**A target estimated Vickers hardness among crystals of three elements**

The workflow calculates the estimated Vickers hardness of 9 crystals of three elements, one at a time. It stops when a result lies within 0.2 GPa of 5.7 GPa. The calculations use PET-OMat-S in UPET. Earlier calculations provide the starting data. The table lists the bulk modulus for each candidate.

```
candidate,structure,bulk modulus (GPa)
Ge2SnN4,Pm,106.5
Al3As2P,Cmc2_1,71.4
Ga3SbP2,I-4m2,61.5
Si8GeC,R3m,90.0
Al5As2P3,Cm,75.8
In3As2P,P3m1,51.2
InB4P5,Cm,123.4
In3AsP2,Cc,54.1
GaAlP2,R3m,78.4
```

The choice of candidates is guided by earlier results for crystals of three elements. In these, the estimated Vickers hardness is mostly higher when the bulk modulus is higher. Candidate one is Al5As2P3. It yields 6.5 GPa. This result is too high. The next candidate therefore has a lower bulk modulus. It is Al3As2P, with a bulk modulus of 71.4 GPa. Its result is 6.4 GPa. The value exceeds the target. A crystal with a lower bulk modulus is chosen next: Ga3SbP2, at 61.5 GPa. It gives 5.7 GPa. The target of 5.7 GPa is met by this crystal. The search stops after three runs.